## Identification of a crystal with a specified formation energy among crystals that contain molybdenum

The formation energy of 8 crystals that contain molybdenum is computed candidate by candidate at the PBEsol level in VASP until a value of -1.0714 eV/atom within 0.0400 eV/atom is obtained. Earlier calculations provide the mean nearest-neighbour distance of every candidate, and these values are collected below.

```
candidate,structure,mean nearest-neighbour distance (Å)
Mn2MoSiO7,Cm,1.7661
FeMoSn,P6_3/mmc,2.6043
Ti3Rh2Mo,P4/mmm,2.6466
V3CrMoN5,P3m1,2.0516
WMoSi2Ge2,Amm2,2.6214
CrMo2N3,R-3c,2.0928
IrRuMo2Si8,Cmmm,2.4685
Ti2TaMo3,Cmmm,2.6656
```

Among crystals that contain molybdenum, a higher formation energy has mostly been found together with a larger mean nearest-neighbour distance in earlier work. The selection is guided accordingly.

For WMoSi2Ge2, chosen as the starting candidate, the formation energy is found to be -0.3048 eV/atom.

The result lies above the target, and the next candidate is therefore CrMo2N3, whose mean nearest-neighbour distance is smaller at 2.0928 Å. A value of -0.6233 eV/atom is obtained.

Since this result is too high, a crystal with a smaller mean nearest-neighbour distance is selected next: Mn2MoSiO7, with 1.7661 Å, which gives -2.0393 eV/atom.

The target is estimated at a mean nearest-neighbour distance of about 1.9894 Å by a straight line through the last two points, and V3CrMoN5, with 2.0516 Å, is the closest remaining choice. It gives -1.0846 eV/atom.

This result is within the tolerance, so this crystal was identified as the one sought.